Which of the crystals that contain antimony has the formation energy I need

I looked for a crystal among 13 crystals that contain antimony with a formation energy of -1.934 eV/atom, give or take 0.070 eV/atom. Each candidate was calculated in turn with SevenNet-l3i5 in SevenNet.

I had the mean atomic mass for every candidate beforehand. Here it is:

<table>
<tr><th>candidate</th><th>structure</th><th>mean atomic mass (u)</th></tr>
<tr><td>Al3SbAs2O12</td><td>C2</td><td>30</td></tr>
<tr><td>Ba4Sb2O</td><td>I4/mmm</td><td>116</td></tr>
<tr><td>In4SbAsP2</td><td>R3m</td><td>90</td></tr>
<tr><td>Ba2InSbO6</td><td>P4/mmm</td><td>61</td></tr>
<tr><td>GaInSb2</td><td>R3m</td><td>107</td></tr>
<tr><td>Al2Ga2InSb2As3</td><td>Cm</td><td>78</td></tr>
<tr><td>CdCoSb4</td><td>P2_1/c</td><td>110</td></tr>
<tr><td>MgPbSb4O12</td><td>P-31m</td><td>51</td></tr>
<tr><td>Rb2AgSbBr6</td><td>Fm-3m</td><td>88</td></tr>
<tr><td>AlGa3Sb4</td><td>Pc</td><td>90</td></tr>
<tr><td>Ag2Sb2TeSe3</td><td>I4/mmm</td><td>103</td></tr>
<tr><td>GaAlSb2</td><td>P-4m2</td><td>85</td></tr>
<tr><td>Ag3Bi2SbTe6</td><td>P-3m1</td><td>136</td></tr>
</table>

Among crystals that contain antimony, a higher mean atomic mass has mostly gone with a higher formation energy in earlier results, so I let that guide which candidate to try. I started with AlGa3Sb4, which gives -0.141 eV/atom. Too high. I moved to Al3SbAs2O12, whose mean atomic mass is lower at 30 u, and got -1.945 eV/atom. This crystal fits the target within the tolerance, and I stopped the search after two runs.